## Tuning the lattice parameter a of ReMoTe4 (P-6m2) by pressure

At what pressure does the lattice parameter a of ReMoTe4 (P-6m2) reach 3.5282 Å, within 0.0060 Å? Calculations with PBE+D3(BJ) in GPAW were used to find out. Calculations are available only at the following settings: 0, 1.5, 3 and 4.5 GPa.

Starting from 3 GPa, the first result is 3.4352 Å.
The value so far is too low. Since pressure usually shortens the lattice parameters, the next setting to try is 1.5 GPa, which gives 3.4768 Å.
From the last two runs, a linear estimate places the target at about -0.4 GPa. At 0 GPa, the closest available setting, the result is 3.5244 Å.
That meets the target within the tolerance, which ends the search after three runs.

The table below lists every run described above, in the order in which they were made.

```
pressure (GPa)	a (Å)
3	3.4352
1.5	3.4768
0	3.5244
```